**The maximum zone-centre phonon frequency without LO shift of crystals of two elements and the search for a target value**

Among 17 crystals of two elements, we look for one whose maximum zone-centre phonon frequency without LO shift comes to 278.0 cm⁻¹, with a tolerance of 10.0 cm⁻¹. We compute the maximum zone-centre phonon frequency without LO shift candidate by candidate, using PBEsol in GPAW.

Each candidate's mean nearest-neighbour distance is known from earlier calculations. The values are as follows.

| candidate | structure | mean nearest-neighbour distance (Å) |
|---|---|---|
| V3Fe | Fm-3m | 2.5009 |
| SiC2 | P-3m1 | 1.6306 |
| CaTe | rock salt | 3.1487 |
| TaP | I4_1md | 2.5126 |
| AlCo | CsCl type | 2.4508 |
| CdCu | CsCl type | 2.7093 |
| Si5Ge3 | Amm2 | 2.3767 |
| K2S | antifluorite | 3.1681 |
| Ir3Pb | Cu3Au type | 2.8236 |
| WC | rock salt | 2.1728 |
| FeO | rock salt | 2.1302 |
| Li3Sb | P6_3/mmc | 2.6881 |
| Cr3Si | Fm-3m | 2.4469 |
| MoSi2 | I4/mmm | 2.5897 |
| PdIr2 | I4/mmm | 2.6634 |
| WSi2 | P6_222 | 2.5646 |
| ZrN | rock salt | 2.2720 |

Earlier results show a trend for crystals of two elements. When their mean nearest-neighbour distance is larger, their maximum zone-centre phonon frequency without LO shift is mostly lower, so I let this guide the choice.

Our first calculation treats SiC2 and gives a maximum zone-centre phonon frequency without LO shift of 1128.0 cm⁻¹.

To bring the result down, we look for a crystal with a larger mean nearest-neighbour distance. CaTe, at 3.1487 Å, gives 162.6 cm⁻¹.

The last two results suggest, by a straight line, a mean nearest-neighbour distance of about 2.9672 Å for the target. Among the candidates left, Ir3Pb (2.8236 Å) is nearest, and its result is 172.7 cm⁻¹.

The value falls short of the target. We therefore try PdIr2, which has a smaller mean nearest-neighbour distance of 2.6634 Å, and obtain 195.4 cm⁻¹.

A straight line through the last two results places the target at a mean nearest-neighbour distance of about 2.0805 Å. Of the remaining candidates, FeO comes closest (2.1302 Å), and it gives 283.3 cm⁻¹.

The search stops here, after five runs, because this crystal meets the target closely enough.